This study searches among 10 crystals that contain mercury for one with a mean nearest-neighbour distance of 2.3661 Å, to within 0.0200 Å, calculating candidates one by one with r2SCAN in VASP. The following table lists the candidates together with their known mean atomic mass.

| candidate | structure | mean atomic mass (u) |
|---|---|---|
| ZnHg2S3 | P3m1 | 93.79 |
| GaCuHg2S4 | Ama2 | 82.84 |
| Zn2Cd3HgSe6 | Cm | 95.20 |
| HgS | R3m | 116.33 |
| CdHg4Te5 | Imm2 | 155.28 |
| Cd2HgTe3 | Cmc2_1 | 134.70 |
| Mn4Hg2TeSe5 | P3m1 | 95.28 |
| CaHgC2O6 | R-3 | 36.07 |
| ZnHg3S4 | Amm2 | 99.42 |
| In2HgTe4 | Aem2 | 134.38 |

Previous work on crystals that contain mercury indicates that a higher mean atomic mass usually accompanies a larger mean nearest-neighbour distance. This relation helps decide which candidate to try next.

1. The first calculation, for CdHg4Te5, yields a mean nearest-neighbour distance of 2.8435 Å.
2. The result lies above the target, so the next choice is HgS, with a lower mean atomic mass of 116.33 u. This gives 2.5693 Å.
3. A straight line through the last two results puts the target at a mean atomic mass of about 87.47 u. Of the candidates left, GaCuHg2S4 (82.84 u) comes nearest, and it gave 2.3560 Å.

Its result matches the target of 2.3661 Å within the tolerance, so the search stops after three runs with this crystal.